**Searching over pressure for a target minimum direct gap in Al2O3 (C2/m)**

Our question: at what pressure does the minimum direct gap of Al2O3 (C2/m) reach 4.969 eV, within 0.020 eV? We answer it with PBEsol calculations in SIESTA. The available settings are 0, 2.5, 5 and 7.5 GPa. No values in between can be computed here.

First try: 7.5 GPa. This gives 5.114 eV. We started at the extreme setting. The value was too high. So we can only move in one direction, and 2.5 GPa comes next. It gives 4.853 eV. From a straight line through the last two results, we expect the target near 4.7 GPa. The nearest setting on offer is 5 GPa. There we get 4.980 eV. This is within the tolerance, and the search ends. In total we made three runs.